This page tracks a search among 9 crystals of the CdI2 type that contain copper. The goal is a Fermi velocity of 10.07 ×10⁵ m/s, give or take 0.30 ×10⁵ m/s. Candidates are calculated one by one with PBE in VASP 6.6.1. The mean nearest-neighbour distance of every candidate is already known from earlier calculations. Here they are.

```
candidate  mean nearest-neighbour distance (Å)
CoCu2                                     2.52
Co2Cu                                     2.45
Cu2Au                                     2.60
Ga2Cu                                     2.58
Cu2Pt                                     2.59
InCu2                                     2.63
LiCu2                                     2.59
Ni2Cu                                     2.49
In2Cu                                     2.75
```

The choice is guided by earlier results for crystals of the CdI2 type that contain copper. They show that a larger mean nearest-neighbour distance mostly comes with a higher Fermi velocity.

We start with CoCu2. The result is 4.02 ×10⁵ m/s. This is too low. So we pick a crystal with a larger mean nearest-neighbour distance: InCu2, at 2.63 Å. It gives 10.12 ×10⁵ m/s. This crystal meets the target of 10.07 ×10⁵ m/s within the tolerance. We stop here, after two runs.